This section describes a search among 11 crystals of space group I-42d for a band gap of 1.8 eV, with a tolerance of 0.1 eV. Calculations are performed with r2SCAN in VASP, one candidate at a time. Relaxed structures from PBEsol served as input for the calculations reported here.

Known values of the mean atomic mass for the candidates are collected in the table below.

| candidate | mean atomic mass (u) |
|---|---|
| In2SnPb | 138.89 |
| ZnSnSb2 | 106.90 |
| InCuO2 | 52.59 |
| CuInS2 | 60.62 |
| MgCdSe2 | 73.66 |
| Al2AsP | 39.96 |
| GeSnSb2 | 108.72 |
| SiS2 | 30.74 |
| ZnSnP2 | 61.51 |
| SnSe2 | 92.22 |
| ZnSnAs2 | 83.48 |

In earlier results for crystals of space group I-42d, the band gap is mostly smaller when the mean atomic mass is higher. The selection of candidates is based on this.

The first candidate is ZnSnSb2, for which a band gap of 0.2 eV is obtained.

The last result falls short of the target. A candidate with a lower mean atomic mass is therefore calculated: CuInS2 (60.62 u), which yields 0.4 eV.

This result is below the target, so a crystal with a lower mean atomic mass is taken next: SiS2, whose mean atomic mass is 30.74 u. It gives 3.4 eV.

From the last two results, a linear estimate points to a mean atomic mass of roughly 46.68 u. Among those left, InCuO2 is closest with 52.59 u. It returns 0.0 eV.

A linear estimate from the last two results places the target near a mean atomic mass of 41.02 u. The closest remaining candidate is Al2AsP, at 39.96 u, which yields 1.8 eV.

With this result inside the tolerance, the crystal is identified as the one sought, after five runs.